Here the question is which of 14 crystals of space group Pmmm gives a density of 9.0 g/cm³. A deviation of 0.3 g/cm³ is allowed. The density is calculated candidate by candidate, using MACE-MPA-0 in MACE. The table lists the mean atomic mass of each candidate. These values are already known.

```
candidate   mean atomic mass (u)
Ba2Hf2SO5                   74.4
Hf3NbN4                     85.6
HfGeO4                      52.5
TiGeO4                      30.7
ZrHf3S8                     73.6
Mn2AlGa                     51.6
CoCuPt2                    128.2
HfTi2TaSi4                  70.9
Ce4Cu2AuPd                 123.9
TiCoRuMo                    76.0
ZrGeO4                      38.0
Ti2TaNbO8                   41.5
Mn2HgSn                    107.3
Hf3TiN4                     79.9
```

The choice is guided by earlier results. In crystals of space group Pmmm, the mean atomic mass and the density mostly rise together. A higher mean atomic mass points to a higher density.

Start with ZrGeO4. The calculation gives 5.4 g/cm³. This lies below the target. A higher mean atomic mass should help. ZrHf3S8 is taken next, with a mean atomic mass of 73.6 u. The result is 6.1 g/cm³. Too low. The next candidate needs a higher mean atomic mass. That is Hf3NbN4, at 85.6 u. Its result is 12.3 g/cm³. A linear estimate from the last two results gives a mean atomic mass of about 79.2 u. Hf3TiN4 is nearest among those left. Its mean atomic mass is 79.9 u, and it gives 11.8 g/cm³. The value is too high. The next crystal, Ba2Hf2SO5, has a lower mean atomic mass: 74.4 u. It gives 7.4 g/cm³. That is too low. So the next crystal should have a higher mean atomic mass. The choice is TiCoRuMo, with a mean atomic mass of 76.0 u. It gives 9.0 g/cm³. The result for TiCoRuMo is 9.0 g/cm³. That is within the tolerance. The search ends after six runs.